Among 12 crystals that contain oxygen, one with a median optical transition energy of 5.02 eV within 0.30 eV is sought. HSE06 calculations in VASP treat one candidate at a time.

Earlier calculations provide the band gap for all candidates, as shown here.

```json
[
  {"candidate": "Ba3CdO4", "structure": "Amm2", "band gap (eV)": 1.56},
  {"candidate": "Mg4ZnSnO6", "structure": "P-3m1", "band gap (eV)": 0.85},
  {"candidate": "ZrSnPb2O6", "structure": "P4/mmm", "band gap (eV)": 3.59},
  {"candidate": "Zn2SiO4", "structure": "I-42d", "band gap (eV)": 4.69},
  {"candidate": "GeCO4", "structure": "I-4", "band gap (eV)": 6.93},
  {"candidate": "SrSnO3", "structure": "I4/mcm", "band gap (eV)": 3.50},
  {"candidate": "VAgO3", "structure": "R-3", "band gap (eV)": 2.86},
  {"candidate": "Li3TaO4", "structure": "I-43m", "band gap (eV)": 6.08},
  {"candidate": "La2AlGaO6", "structure": "R-3", "band gap (eV)": 5.94},
  {"candidate": "YAlO3", "structure": "cubic perovskite", "band gap (eV)": 4.41},
  {"candidate": "BaO", "structure": "NiAs type", "band gap (eV)": 3.83},
  {"candidate": "SrTiO3", "structure": "cubic perovskite", "band gap (eV)": 3.33}
]
```

Within crystals that contain oxygen, earlier data link a larger band gap with a higher median optical transition energy in most cases. This guides the choice, and the rule is not applied beyond crystals that contain oxygen.

A first calculation for YAlO3 yields 11.11 eV. The next candidate, Mg4ZnSnO6, has a smaller band gap of 0.85 eV and gives 4.92 eV. This crystal is the one that was looked for. No further candidates are checked.